# A search among crystals of space group Pm that contain nitrogen for a given transverse speed of sound

This search covers 13 crystals of space group Pm that contain nitrogen. We seek a transverse speed of sound of 3.20 km/s within 0.10 km/s. Each candidate is calculated in turn with PET-OMat-S+D3(BJ) in UPET. Earlier calculations provide the following values of volume per atom.

<table>
<tr><th>candidate</th><th>volume per atom (Å³)</th></tr>
<tr><td>AlGa3In4N8</td><td>13.41</td></tr>
<tr><td>Si5SnN8</td><td>11.29</td></tr>
<tr><td>Si3Ge2SnN8</td><td>11.94</td></tr>
<tr><td>Hf5GeN8</td><td>15.18</td></tr>
<tr><td>Si2Ge3SnN8</td><td>12.38</td></tr>
<tr><td>Si5GeN8</td><td>10.76</td></tr>
<tr><td>Si4GeSnN8</td><td>11.71</td></tr>
<tr><td>SiGeSnN4</td><td>12.75</td></tr>
<tr><td>Y3Al3InSbN8</td><td>13.85</td></tr>
<tr><td>Sc6AlInN8</td><td>11.06</td></tr>
<tr><td>ScAlIn4N6</td><td>11.78</td></tr>
<tr><td>Nb3Al3N8</td><td>13.49</td></tr>
<tr><td>Y3Al3Sb2N8</td><td>14.03</td></tr>
</table>

Among crystals of space group Pm that contain nitrogen, those with a larger volume per atom mostly have a lower transverse speed of sound, according to earlier results. The search uses this trend.

The search begins with Sc6AlInN8, which gives 5.34 km/s. This is too high, so a crystal with a larger volume per atom is next: Y3Al3Sb2N8, with 14.03 Å³. It gives 2.84 km/s. By a straight line through the last two points, the target lies near a volume per atom of 13.60 Å³. We take Nb3Al3N8, with 13.49 Å³, and obtain 3.21 km/s. The result is close enough to 3.20 km/s, so this is the crystal looked for.